Calculations with PBE in Quantum ESPRESSO are used to find the strain along [100] under uniaxial stress at which the uniaxial stress of TiGeO4 (Pmmm) comes to 7.6 GPa, to within 0.8 GPa. Calculations are available only at -2, -1, +1 and +2 %.

Initially, a run is made at −2 %. It returns −8.2 GPa. Because more stretching needs more tensile stress, a value that is too low points to +1 % as the next setting. This run gives 3.7 GPa. A straight line through the last two runs reaches the target at about +2.0 %. The nearest available setting lies at +2 %, where the result is 7.1 GPa. The result meets the target of 7.6 GPa within the tolerance, so the search stops after three runs.